Finding a suitable density of states near the Fermi level among crystals of space group P-6m2

Among 11 crystals of space group P-6m2, we search for one whose density of states near the Fermi level equals 0.341 states/eV per atom to within 0.020 states/eV per atom. Each candidate is calculated in turn with PBE in CP2K 2026.2. Structural relaxation had been carried out beforehand with PBEsol, and these structures were used without change.

The known mean atomic mass of each candidate is shown below.

| candidate | mean atomic mass (u) |
|---|---|
| Co2Pd2SiGe | 72 |
| Cu3Ru | 73 |
| Mn3Pt2Mo3 | 105 |
| Al3Rh | 46 |
| RhRu3 | 102 |
| TaMoC2 | 75 |
| RuMo3N4 | 56 |
| TaW2CN2 | 98 |
| ScAl2P3 | 32 |
| Nb2MoCN2 | 54 |
| CoAg2Sn2 | 102 |

For crystals of space group P-6m2, earlier results indicate that the density of states near the Fermi level is mostly higher where the mean atomic mass is higher. This relation helps in choosing which candidate to try.

The search starts with Co2Pd2SiGe, whose density of states near the Fermi level is found to be 0.653 states/eV per atom. Being above the target, this result leads us to ScAl2P3, which has a lower mean atomic mass of 32 u. The calculation returns 0.182 states/eV per atom. Drawing a straight line through the two most recent results, the target corresponds to a mean atomic mass of roughly 46 u. Of the candidates left, Al3Rh (46 u) is nearest, and its result is 0.484 states/eV per atom. The search can be summarised briefly. Its guiding rule and the values found so far indicate a mean atomic mass between 32 u and 46 u for the wanted crystal. No candidate left to try has a value in that window, and so the search concludes without a result. Across the three runs, the value nearest the mark was 0.484 states/eV per atom, obtained for Al3Rh.